At which biaxial strain in the (010) plane does the strain normal to the plane of AlGa2In2P5 (Cm) reach 0.7 %, within 0.1 %? Calculations with PBEsol in VASP answer this. Values are available at -2, -1, +1 and +2 %. Other settings have no entries.

Run 1 is at +2 %. The result is -1.2 %.

Because a crystal that is stretched in a plane usually gets thinner across it, a value that is too low calls for a move to -1 %. The run with -1 % gives 0.7 %.

This matches the target of 0.7 % within the tolerance. The search stops after two runs.